# Finding the pressure that gives ScBO3 (R-3c) the volume per atom we want

We want the pressure at which the volume per atom of ScBO3 (R-3c) reaches 10.188 Å³, within 0.020 Å³, and we find it with PET-OMat-S calculations in UPET. The settings we can actually compute are 0, 1.5, 3 and 6 GPa, and that is the full list.

The first run, at 0 GPa, gives 10.277 Å³. Right now we are too high. Here the physics helps: pressure lowers the volume per atom. That points us to 3 GPa, which gives 10.085 Å³.

If we draw a straight line through the last two points, it reaches the target near 1.4 GPa. We run the closest available setting, 1.5 GPa, and get 10.179 Å³. We now hit 10.188 Å³ within the tolerance, which finishes the search after three runs.